# A search among crystals of space group P-4m2 that contain carbon for a chosen mean nearest-neighbour distance

I sought, among 14 crystals of space group P-4m2 that contain carbon, a crystal with a mean nearest-neighbour distance of 2.01 Å within 0.02 Å. The mean nearest-neighbour distance was computed with r2SCAN in GPAW 26.7.0, one candidate at a time. The following table shows the mean atomic mass for each candidate, known in advance.

\begin{tabular}{lr}
\hline
candidate & mean atomic mass (u) \\
\hline
Ca3Hf3Pb2C2 & 109.4 \\
MoSiC2 & 37.0 \\
WSiC2 & 59.0 \\
Si3C & 24.1 \\
SiPb2C & 113.6 \\
Sr3Hf3In2C2 & 105.2 \\
Si4GeC3 & 27.6 \\
GeC3 & 27.2 \\
GeSn4C3 & 72.9 \\
GePbC2 & 76.0 \\
Ge3C & 57.5 \\
SiPbC2 & 64.8 \\
GeSn2C & 80.5 \\
HfSiC2 & 57.6 \\
\hline
\end{tabular}

For crystals of space group P-4m2 that contain carbon, previous results indicate that the mean nearest-neighbour distance is mostly larger when the mean atomic mass is higher. This tells me which candidate to take next.

The search starts with WSiC2. Its mean nearest-neighbour distance is 1.95 Å. As the value is too low, I went on to SiPbC2, whose mean atomic mass of 64.8 u is higher. The calculation gives 2.01 Å. SiPbC2 meets the target of 2.01 Å with 2.01 Å, after two runs.